### CdSnO2 (P2_1/m): setting the density by changing the pressure

The target is a density of 6.7 g/cm³ for CdSnO2 (P2_1/m), with a tolerance of 0.1 g/cm³. The pressure is varied, and each setting is calculated with PBE+D3(BJ) in VASP. Only the values 0, 3, 6, 9 and 12 GPa can be sampled in the calculations.

The starting point is 12 GPa. It gives 8.3 g/cm³.
The last value was too high. It is known that pressure raises the density. This points to 6 GPa as the next setting. The run gave 6.9 g/cm³.
The last step went the right way but not far enough. The next run is at 3 GPa, further on, and gives 6.7 g/cm³.
This is within the tolerance of the target. The search ends here.